Here we search among 9 crystals of three elements for one with a minimum direct gap of 1.41 eV, within 0.20 eV. Each candidate is calculated in turn with r2SCAN in GPAW 26.7.0. For every candidate we already know the mean atomic mass, given in the following table.

| candidate | structure | mean atomic mass (u) |
|---|---|---|
| Y2Mg3Bi4 | P-43m | 120.74 |
| Ga4Sb3As | I-42m | 89.89 |
| KBiS2 | R-3m | 78.05 |
| GaIn3Te4 | I422 | 115.57 |
| Nb2SnO6 | P-3m1 | 44.50 |
| GeC2O6 | C222 | 21.41 |
| Sr3P2O8 | R-3m | 34.83 |
| Cu7AgO4 | P2/m | 51.39 |
| SiGeO4 | P1 | 27.45 |

Within crystals of three elements, earlier results show the mean atomic masses and minimum direct gaps mostly moving in opposite directions, with a higher mean atomic mass usually meaning a smaller minimum direct gap. This is what guides our choice.

Ga4Sb3As goes first, with a minimum direct gap of 0.50 eV. Since this falls short, the next candidate should have a lower mean atomic mass. We take Cu7AgO4, with 51.39 u, and get 0.74 eV. The result is below the target, so we pick a crystal with a lower mean atomic mass. Nb2SnO6, at 44.50 u, gives 1.46 eV. With this result inside the tolerance, the search has found its crystal after three runs.